For Ir (fcc), the biaxial strain in the (110) plane is sought at which the Fermi velocity equals 10.08 ×10⁵ m/s to within 0.04 ×10⁵ m/s. The calculations use MN12-SX in VASP 6.6.1. Structural relaxation had been carried out earlier with r2SCAN, not with the method of these calculations. The runs are restricted to the settings -3, -1.5, 0, +1.5 and +3 %. Intermediate values cannot be computed.

At 0 %, the first calculation yields 10.75 ×10⁵ m/s. This is too high. One run does not show which direction to take, so a second run is made at +3 %. It gives 10.10 ×10⁵ m/s. Since this is within the tolerance, the search is closed, having taken two runs in total.